# Screening crystals of space group I422 for a target lattice parameter a

The task is to find, among 12 crystals of space group I422, one whose lattice parameter a is 7.939 Å to within 0.090 Å. Each candidate is calculated separately with r2SCAN in GPAW.

The following table gives the known mean atomic mass for each candidate.

\begin{tabular}{lr}
\hline
candidate & mean atomic mass (u) \\
\hline
GaTl3S4 & 101.39 \\
SrCaNi8Sn4 & 76.58 \\
YIn3Te4 & 117.97 \\
NaGa2TlTe4 & 109.65 \\
GaIn3Te4 & 115.57 \\
InTl3S4 & 107.03 \\
CsRbAg2F6 & 54.81 \\
YGa3Te4 & 101.06 \\
CsKH2F4 & 31.25 \\
Ga3TlS4 & 67.72 \\
SrCaPd8Sn4 & 103.85 \\
HgPdPb4 & 189.30 \\
\hline
\end{tabular}

The choice is guided by earlier results for crystals of space group I422, in which a higher mean atomic mass mostly comes with a larger lattice parameter a.

For the first candidate, GaIn3Te4, the calculation gives 8.434 Å.

This is too high, so the next candidate should have a lower mean atomic mass: YGa3Te4, with 101.06 u. It gives 7.885 Å.

Since this result lies within the tolerance, this crystal is the one sought.